The aim here is to find which of 12 crystals of space group P3m1 has an effective hole mass of 0.57 mₑ within 0.04 mₑ, calculating the effective hole mass with PBEsol in VASP 6.6.1 for one candidate at a time. The following table gathers the band gap of the candidates, taken from earlier calculations.

| candidate | band gap (eV) |
|---|---|
| MgZn5S6 | 2.151 |
| Hf2TiSnO8 | 3.803 |
| Mg3Se2S | 2.558 |
| GaIn2P3 | 0.534 |
| Zn2Cd4Se5S | 0.598 |
| MgTiAlInN4 | 0.378 |
| CuSbS2 | 0.330 |
| ScGa4BN6 | 2.225 |
| MgZnAsI | 0.379 |
| YScO3 | 3.624 |
| LiCrPBr | 0.445 |
| Cd2PbTe3 | 0.950 |

Since earlier results for crystals of space group P3m1 mostly pair a larger band gap with a larger effective hole mass, candidates were chosen with this in mind. CuSbS2 is taken first, and its effective hole mass comes to 0.42 mₑ. To raise the value, the search moves to a larger band gap and takes Cd2PbTe3 (0.950 eV), which gives 0.51 mₑ. The value is too low, which points to a crystal with a larger band gap, and MgZn5S6, whose band gap is 2.151 eV, yields 0.47 mₑ. The value for MgZn5S6 runs counter to the rule of thumb and moves away from the target, so the band gap alone does not settle the matter, and the search continues. Being too low, the result leads to Mg3Se2S, a candidate with a larger band gap of 2.558 eV. Its calculation gives 0.58 mₑ. That matches 0.57 mₑ within the tolerance, so this crystal is the one being looked for.